Finding the biaxial strain in the plane normal to [001] at which MgO (rock salt) reaches a set pressure

Calculations with PBEsol in the unnamed code determine at which biaxial strain in the plane normal to [001] the pressure of MgO (rock salt) reaches 3.36 GPa, to within 0.50 GPa. Only the settings -3, -2.5, -2, -1.5, -1, -0.5, +1, +2.5 and +3 % can be computed.

The first run, at +1 %, gives -2.04 GPa. The value so far is too low. Since stretching a crystal lowers the pressure in it, the next run uses -1.5 %, which gives 3.61 GPa. This matches the target within the tolerance. The search ends here, after two runs.